Working out the pressure needed for a given lattice parameter a in In2AgAu (P3m1)

What we set out to find was the pressure that brought the lattice parameter a of In2AgAu (P3m1) to 3.1466 Å within 0.0040 Å, using r2SCAN calculations in VASP. Only the settings 0, 2, 3 and 4 GPa are admissible for the calculations.

We started at 0 GPa and got 3.3260 Å. At this point the value was too high. We knew that pressure usually shortens the lattice parameters, so we moved to 3 GPa, which gave 3.1371 Å.

With the target caught between the runs at 0 GPa and 3 GPa, the next step was 2 GPa, between them. The result was 3.1550 Å. So the search ended without a setting that hit 3.1466 Å. The results for 2 GPa and 3 GPa sat on either side of it, and no setting lay between those two. Neither was within the tolerance. The nearer was 2 GPa, giving 3.1550 Å. By linear interpolation the target would have been reached at about 2.5 GPa.